**Search over share of Y replaced by Sc for a chosen lattice parameter b of Y4ZrHfO10 (Amm2)**

This section looks for the share of Y replaced by Sc that gives Y4ZrHfO10 (Amm2) a lattice parameter b of 4.0512 Å, within 0.0080 Å. All runs use SevenNet-0 in SevenNet 0.13.0. Calculations are available only at 0, 25, 50, 75 and 100 %.

At 25 %, the first run gives 4.0936 Å. This value is too high. One run does not show which way to go. A second run is therefore made at 50 %. It gives 4.0561 Å. This value is close enough to the target. The search is complete.